Among 10 crystals that contain potassium, one with a minimum direct gap of 4.30 eV is wanted. Results within 0.20 eV count as a match. The minimum direct gap comes from r2SCAN+D3(BJ)-ATM calculations in the unnamed code, done for one candidate after another.

For each candidate, the mean nearest-neighbour distance is already known from earlier work. The table shows these values.

```
candidate                 mean nearest-neighbour distance (Å)
KLaHf2O6 (P4/mmm)                                       2.206
KMgF3 (cubic perovskite)                                2.148
K2TaNbO6 (Fm-3m)                                        2.157
K2NaAlF6 (Fm-3m)                                        2.059
CsKNb2O6 (R3m)                                          2.063
KCaCO3F (P-6m2)                                         1.762
KBa4Sb3O (I4/mcm)                                       2.858
KBrO3 (R3m)                                             1.906
KSrCO3F (P-6m2)                                         1.824
K2O (antifluorite)                                      2.738
```

We use a trend to guide the search. For crystals that contain potassium, earlier results link a larger mean nearest-neighbour distance to a smaller minimum direct gap in most cases.

The search begins with K2TaNbO6. Its minimum direct gap is 2.26 eV. The last result is below the target. So I looked for a smaller mean nearest-neighbour distance. KSrCO3F has a mean nearest-neighbour distance of 1.824 Å and gives 4.75 eV. I drew a straight line through the last two results. It meets the target at a mean nearest-neighbour distance of roughly 1.884 Å. KBrO3 is nearest to this, with 1.906 Å, and gives 4.12 eV. The result lies within the tolerance. This crystal is the answer, found after three runs.